At which pressure does the maximum zone-centre phonon frequency without LO shift of Al12CuRu (Amm2) reach 479 cm⁻¹ within 3 cm⁻¹? Determined by calculations with PBEsol in the unnamed code. The available settings are limited to 0, 2.5, 5 and 10 GPa.

At 0 GPa: 424 cm⁻¹.

With the value from the extreme setting too low, the search moves inward to 2.5 GPa, which gives 439 cm⁻¹.

A straight line through the last two runs reaches the target at about 9.2 GPa. The nearest available setting, 10 GPa, gives 478 cm⁻¹.

That matches 479 cm⁻¹ within tolerance, and the search stops here, after three runs.

Runs in chronological order:

| pressure (GPa) | max. phonon at Γ, no LO shift (cm⁻¹) |
|---|---|
| 0 | 424 |
| 2.5 | 439 |
| 10 | 478 |